We want to find the pressure at which the minimum direct gap of Mg4SiSnO8 (P2/m) reaches 3.69 eV, within 0.03 eV. To answer this, we run PBE calculations in VASP. Calculations can be run only at the settings 0, 3, 6 and 12 GPa.

Our starting point is 0 GPa. There the result is 3.36 eV.
Since the first run sat at an extreme setting and gave too low a value, only one direction is left to search. The next run used 6 GPa. It gave 3.70 eV.
The result is within the tolerance of the target value, so no further runs are needed. In total the search took two runs.
By interpolation between the runs, the exact value 3.69 eV corresponds to about 5.82 GPa.